## Identifying a crystal of specified static permittivity among crystals that contain phosphorus

Which of 11 crystals that contain phosphorus has a static permittivity of 7.5, to within 0.2? To answer this, candidates are calculated one after another with LDA in the unnamed code. The band gap of each candidate is known from earlier calculations and is listed below.

\begin{tabular}{lr}
\hline
candidate & band gap (eV) \\
\hline
Li3PSe2S2 (Fmm2) & 2.21 \\
GaP (zinc blende) & 1.38 \\
Li3PSe3S (Cm) & 1.94 \\
Li3PSeS3 (Cm) & 2.44 \\
AlP (zinc blende) & 1.42 \\
Al3AsP2 (P3m1) & 1.21 \\
Ga2BP3 (Cc) & 0.95 \\
Li3PS4 (I-42m) & 2.69 \\
Al2GaP3 (P3m1) & 1.38 \\
Al2InP3 (P3m1) & 1.12 \\
GaAlP2 (P-4m2) & 1.41 \\
\hline
\end{tabular}

Among crystals that contain phosphorus, a larger band gap has in earlier results mostly gone with a lower static permittivity, and the selection is guided accordingly.

Starting with Al3AsP2, one obtains a static permittivity of 10.8. Since the result is too high, the search moves to a larger band gap. The candidate Li3PSe2S2, whose band gap is 2.21 eV, gives 7.5. This crystal therefore meets the target of 7.5, and the search concludes after two runs.